The search asks which of 11 crystals that contain tantalum has a density of 10.22 g/cm³, within 0.20 g/cm³. The density is calculated with MACE-MPA-0 in MACE, one candidate at a time.

The known mean atomic masses of the candidates are given in the table that follows.

| candidate | mean atomic mass (u) |
|---|---|
| TaVBe2Ga2 (P-6m2) | 64.89 |
| TaWC2 (P4/mmm) | 97.20 |
| TaVO4 (Pmma) | 49.31 |
| TaNbCr2O8 (Imm2) | 42.15 |
| RbKTa2O6 (Amm2) | 58.25 |
| TiTa2NbC4 (Cmmm) | 68.84 |
| Ta3Nb2VN6 (P3) | 71.97 |
| TaCo6Mo (P-6m2) | 78.81 |
| TaSn (P6_3mc) | 149.83 |
| TaPb2BiO6 (I4/m) | 90.03 |
| Zr2TaNbN4 (P-6m2) | 64.04 |

Earlier results for crystals that contain tantalum show that those with a higher mean atomic mass mostly have a higher density, and this guided the choice of candidates.

Calculating Ta3Nb2VN6 first yields a density of 10.78 g/cm³. Since the value lies above the target, the search moves to a lower mean atomic mass and takes Zr2TaNbN4 (64.04 u), which yields 9.34 g/cm³. A straight line through the last two results puts the target at a mean atomic mass of about 68.89 u. Of the candidates left, TiTa2NbC4 comes closest, with 68.84 u, and gives 10.41 g/cm³. This crystal is the one that was looked for, and the search stopped here.